We determine the biaxial strain in the (001) plane at which the strain normal to the plane of SrCaTi2O6 (P4mm) reaches -2.228 % to within 0.500 %, using PBE calculations in VASP. The settings considered here are limited to -3, -1.5, +1.5 and +3 %.

A first run is performed at +3 % and gives -3.429 %. The result to date is too low. It is established that a crystal that is stretched in a plane usually gets thinner across it, so the search continues with -1.5 %, for which a value of 4.550 % is obtained. The results at -1.5 % and +3 % bracket the target. A run at +1.5 %, lying between the two, returns -2.102 %. This value meets the target within the tolerance, and no further calculations are required.

The runs described above are listed below in the order in which they were carried out.

```
strain (%)  normal strain (%)
3                      -3.429
-1.5                    4.550
1.5                    -2.102
```